Calculations with r2SCAN+rVV10 in the unnamed code, carried out for one candidate at a time, are used to find which of 10 films with (100) faces that contain silicon has a work function of 4.00 eV within 0.04 eV.

The mean nearest-neighbour distance of every candidate is known from earlier calculations and is given in the following table.

| candidate | crystal structure | film | mean nearest-neighbour distance (Å) |
|---|---|---|---|
| ZrNi2Si2(100) | I4/mmm | 5.6 Å | 2.33 |
| Hf2TaSi2(100) | P4/mbm | 6.8 Å | 2.58 |
| Si2Pb3C(100) | I-4m2 | 4.1 Å | 2.42 |
| ThCoSi3(100) | I4mm | 8.3 Å | 2.39 |
| CeCo2Si2(100) | I4/mmm | 7.8 Å | 2.35 |
| CoAuSi2(100) | Pmn2_1 | 3.5 Å | 2.21 |
| TiSi(100) | Pnma | 13.1 Å | 2.45 |
| NiSi(100) | Pnma | 10.2 Å | 2.26 |
| CoNi2Si6(100) | Immm | 7.6 Å | 2.30 |
| NiPdSi2(100) | Pmn2_1 | 8.5 Å | 2.29 |

The choice of candidates rests on a trend seen in earlier results for films with (100) faces that contain silicon, where a larger mean nearest-neighbour distance mostly comes with a smaller work function.

1. For the first candidate, CeCo2Si2(100), the calculation gives 4.20 eV.
2. As the result exceeds the target, the next candidate has a larger mean nearest-neighbour distance. This is Si2Pb3C(100), at 2.42 Å, which gives 4.66 eV.
3. Contrary to the guide, the result for Si2Pb3C(100) lies further from the target. The mean nearest-neighbour distance alone does not decide the outcome, so the search proceeds. A result above the target calls for a crystal with a larger mean nearest-neighbour distance. The next candidate, Hf2TaSi2(100) (2.58 Å), gives 4.01 eV.

This crystal thus meets the target of 4.00 eV within the tolerance and ends the search after three runs.